The goal is a density of 4.1 g/cm³, within 0.1 g/cm³, among 12 crystals that contain aluminium. Each candidate is calculated in turn, using PBEsol in VASP.

Each candidate's mean atomic mass is known beforehand and given below.

```
candidate           mean atomic mass (u)
LaScAl2O6 (Imm2)                    33.4
AlGa2In2As5 (R3m)                   77.1
AlGa3In2Sb6 (C222)                  99.7
MnZn2Al2Ni3 (P4mm)                  52.0
Lu2MgAl (Heusler)                  100.3
Al3In5N8 (P1)                       47.9
ScZnAlC2 (P-4m2)                    32.3
AlFe3Co2 (P4/mmm)                   52.1
AlPt (Pnma)                        111.0
AlCd2AuTe4 (I-42m)                 119.9
Ti3VAl2C2 (P3m1)                    34.1
TaVAl2O8 (P2)                       34.5
```

For crystals that contain aluminium, earlier results mostly pair a higher mean atomic mass with a higher density. Candidates are picked with this in mind. For AlCd2AuTe4, the first candidate, the result is 6.3 g/cm³. With the result too high, we turn to AlGa2In2As5, which has a lower mean atomic mass (77.1 u). Result: 5.1 g/cm³. A linear estimate based on the last two results gives a mean atomic mass of about 41.4 u. Of the remaining crystals, Al3In5N8 is closest at 47.9 u, and its result is 6.0 g/cm³. Contrary to the rule of thumb, Al3In5N8 moved further from the target. Mean atomic mass alone does not decide the outcome, and we carry on. With the result too high, we turn to ScZnAlC2, which has a lower mean atomic mass (32.3 u). Result: 4.1 g/cm³. Here the search ends, since this is the crystal that was looked for.